We screened 12 crystals that contain antimony for a density of states near the Fermi level of 0.28 states/eV per atom, within 0.01 states/eV per atom, by calculating one candidate at a time with MS2 in VASP. Prior calculations supplied the mean nearest-neighbour distance for the candidates, which is tabulated as follows.

| candidate | mean nearest-neighbour distance (Å) |
|---|---|
| GaInSbN (Pmm2) | 2.20 |
| BiSb (zinc blende) | 3.04 |
| BiSb (NiAs type) | 3.16 |
| Ga4Sb2PN (R3m) | 2.31 |
| AlSb2As3 (I-4m2) | 2.60 |
| SrPd2Sb2 (I4/mmm) | 2.83 |
| Li2PbBiSb (P4mm) | 2.91 |
| AlSbP2 (R3m) | 2.42 |
| GaInSb2 (C222) | 2.87 |
| GaBSbAs (P3m1) | 2.25 |
| InSb (rock salt) | 3.01 |
| GaAlSb2 (C222) | 2.78 |

For crystals that contain antimony, earlier results indicated that the density of states near the Fermi level was mostly higher when the mean nearest-neighbour distance was larger. The choice of candidates followed this trend.

The calculation for InSb, the first candidate, yielded 0.61 states/eV per atom.

The value lay above the target, and the search moved to a smaller mean nearest-neighbour distance. The candidate GaBSbAs, with a mean nearest-neighbour distance of 2.25 Å, gave 0.41 states/eV per atom.

As the result was too high, GaInSbN followed, with a smaller mean nearest-neighbour distance of 2.20 Å. It gave 0.28 states/eV per atom.

This value fell within the tolerance, so the crystal was accepted and the search was concluded.